Setting the band gap of Hf3SeS5 (single layer) by biaxial strain in its plane

The goal is the biaxial strain in its plane at which Hf3SeS5 (single layer) has a band gap of 1.209 eV, to within 0.010 eV. Each run uses RPBE in GPAW 26.7.0. The choice of setting is limited to -0.75, 0, +0.75 and +1.5 %.

Start at +1.5 %. This gives 1.469 eV. The result is too high, and the first run sat at the edge of the range. So only one direction is left. Running +0.75 % gives 1.389 eV. A linear estimate from the last two points gives about -0.94 %. We run the closest available setting, -0.75 %, and get 1.215 eV. The target is 1.209 eV, and this result lies within the tolerance. We stop here.